The electron affinity of GeSn (zinc blende) as a function of thickness of a hydrogen-capped film with (110) faces

To establish the thickness of a hydrogen-capped film with (110) faces that gives GeSn (zinc blende) an electron affinity of 3.701 eV, within 0.030 eV, a series of PBEsol calculations is run in VASP. Calculations are available only at 4.3, 6.5, 8.6 and 10.8 Å.

Starting at 8.6 Å, the calculation gives 3.793 eV.
The value lies above the target, but with only one point the direction in which to proceed is undetermined. A run at 10.8 Å gives 3.939 eV.
As the last step increased the deviation from the target, the direction is reversed. The calculation at 4.3 Å yields 3.397 eV.
As the target falls between the values obtained at 4.3 Å and 8.6 Å, an intermediate run is made at 6.5 Å. The result is 3.688 eV.
This satisfies the tolerance. The search therefore ends, having required four runs in total.